## Data for Ga3InSe4 (Cm): strain normal to the plane against biaxial strain in the (100) plane

Sought: the biaxial strain in the (100) plane that gives Ga3InSe4 (Cm) a strain normal to the plane of −0.6 %, within 0.1 %. All runs were made with rev-vdW-DF2 in VASP 6.6.1. No settings other than -1.6, -0.8, +0.8 and +1.6 % were considered in the calculations.

The value obtained in the first run, at +1.6 %, is −1.2 %. The next run used −0.8 %, which gave 0.6 %. This setting was chosen on the side indicated by physics, since a crystal that is stretched in a plane usually gets thinner across it and the preceding value was too low. A linear estimate through the last two results gives about +0.80 %. The closest available setting, +0.8 %, is used next and yields −0.6 %. The target −0.6 % is thereby reached within the tolerance, and no further runs were made.